To find which of 11 crystals of space group R-3m comes within 0.10 eV/atom of a formation energy of 0.40 eV/atom, I ran PBEsol in VASP 6.6.1 for one candidate at a time. Each candidate's mean atomic mass is known beforehand and listed here.

```
candidate   mean atomic mass (u)
LaIr3                        179
NaP3                          29
CaPd4O8                       46
Ni2SeO                        53
NaTiO2                        26
CoCu2Ag                       73
Nb4W3                        132
NaInF4                        36
Hf2Mo3N5                      71
Nb2SiC                        56
Na4TiSiF12                    22
```

Earlier results for crystals of space group R-3m point to a rule that holds for most of them: a higher mean atomic mass goes with a higher formation energy. The candidates were picked on that basis.

The search begins with Nb2SiC, whose formation energy is -0.49 eV/atom. Since the value is too low, the next choice is CoCu2Ag, whose mean atomic mass is higher at 73 u. The result is 0.21 eV/atom. Below the target. Nb4W3 has a higher mean atomic mass, 132 u, and gives 0.35 eV/atom. This crystal is the one being sought, so the search ends after three runs.